To identify which of 10 crystals of space group Pna2_1 has a mean nearest-neighbour distance of 1.9301 Å within 0.0300 Å, we calculate the candidates one at a time with PET-OMat-S+D3(BJ) in UPET. Each candidate's mean atomic mass, known in advance, appears in the table below.

| candidate | mean atomic mass (u) |
|---|---|
| MgSiN2 | 20.10 |
| ZnCl2 | 45.43 |
| MgGeP2 | 39.72 |
| ZnGeP2 | 49.99 |
| MgGeN2 | 31.24 |
| Al2O3 | 20.39 |
| LiH3CO3 | 8.75 |
| ZnGeN2 | 41.51 |
| MgGeAs2 | 61.69 |
| ZnGeAs2 | 71.96 |

We rely on earlier results for crystals of space group Pna2_1, in which a higher mean atomic mass mostly accompanies a larger mean nearest-neighbour distance, to select among the candidates. A first calculation for ZnGeAs2 gives 2.4400 Å. Being above the target, this points to a crystal with a lower mean atomic mass, and ZnCl2, at 45.43 u, yields 2.2853 Å. The value exceeds the target, and we choose MgGeN2, whose mean atomic mass is lower at 31.24 u. It gives 1.9159 Å. This crystal meets the requirement, and no further candidates need checking.